Finding the thickness of a film with (10-10) faces for a set electron affinity in LiIO3 (P6_3)

Runs with PBEsol in Quantum ESPRESSO determine the thickness of a film with (10-10) faces at which LiIO3 (P6_3) has an electron affinity of 3.24 eV, within 0.04 eV. Runs are possible at 4.7, 9.4, 14 and 18.7 Å only.

The search begins at 4.7 Å, which yields 2.06 eV. The first result, from a setting at the end of the range, lies below the target. The remaining settings all lie on one side, and the search picks 14 Å from them. This run returns 3.13 eV. The step went the right way and stopped short, so the run at 18.7 Å, further along, follows and gives 3.23 eV. With this result inside the tolerance, the search concludes after three runs.